Finding the biaxial strain in the (001) plane that gives YNiBi (half-Heusler) the wanted mean nearest-neighbour distance

The task is to find the biaxial strain in the (001) plane that brings the mean nearest-neighbour distance of YNiBi (half-Heusler) to 2.80 Å, within 0.01 Å, using PBEsol in VASP. Before guessing, remember that the setting can only be -2, -1, 0, +1 and +2 %, because those are the runs we are able to do.

Our first run is at 0 %, and it returns 2.77 Å.

Here is the reasoning. The value is too low, and stretching a crystal usually moves its atoms apart. Following that, we pick +1 % and get 2.78 Å.

Drawing a straight line through these two points, the target falls at roughly +3.0 %. We go to +2 %, the closest setting we can use, and get 2.80 Å.

Here the result is inside the tolerance, and the search is done after three runs.